### MoB (Cmcm): reaching a target density by varying the biaxial strain in the (010) plane

Here I looked for the biaxial strain in the (010) plane that gives MoB (Cmcm) a density of 8.525 g/cm³, allowing a deviation of 0.010 g/cm³. All runs used r2SCAN in the unnamed plane-wave code. One thing to be aware of is that the setting cannot be varied freely. Runs are possible at -0.5, 0, +0.5 and +1 % and at no other values.

The first run, at +1 %, gives 8.502 g/cm³. The current result is too low, and stretching a crystal usually lowers its density. Putting those two together, the next setting to try was 0 %. It gave 8.606 g/cm³. The results at 0 % and +1 % bracket the target. A run at +0.5 %, between them, gives 8.554 g/cm³. Neither +0.5 % nor +1 % gives a value within the tolerance, although the target of 8.525 g/cm³ lies between their results and they are adjacent settings. The closest is +1 %, with 8.502 g/cm³. A linear estimate places the target at about +0.78 %.

The table below collects all of these runs, in the sequence in which they were carried out.

```
strain (%)  density (g/cm³)
1                     8.502
0                     8.606
0.5                   8.554
```